We are looking for a crystal among 13 crystals that contain oxygen whose mean nearest-neighbour distance is 1.8908 Å, give or take 0.0200 Å. Each candidate is calculated separately with r2SCAN+rVV10 in the unnamed plane-wave code. For every candidate, the mean atomic mass is known beforehand and listed here.

```
candidate,structure,mean atomic mass (u)
TiZn2PbO6,R3,48.18
Y2SiGeO7,Cm,35.50
Ba2TaAlO6,Fm-3m,57.86
Lu2Hf2O7,Fd-3m,74.45
BaTa2Al2Pb3O12,I4mm,68.34
ZrTiPb2O6,P4/mmm,64.95
Zn5CdO6,P3m1,44.61
MgPbO2,P4mm,65.88
NiCu3O4,Fmmm,39.17
PdIClO8,R3,36.07
NbGaO4,C2/m,37.77
ZnFeC2O6,R-3,24.12
LaAl2GaO6,R3,35.86
```

Among crystals that contain oxygen, a higher mean atomic mass mostly goes with a larger mean nearest-neighbour distance, according to earlier results. That helps us decide which candidate to try.

First we calculate BaTa2Al2Pb3O12 and get 2.0906 Å. To bring the result down, we choose Ba2TaAlO6, whose mean atomic mass of 57.86 u is lower. Its result is 2.1411 Å. The result for Ba2TaAlO6 breaks the rule of thumb, a reminder that the mean atomic mass is not the only factor. The search continues. Since the result is too high, the next candidate should have a lower mean atomic mass. We take NbGaO4 (37.77 u) and get 1.8805 Å. This is the crystal we were looking for, so the search stops here.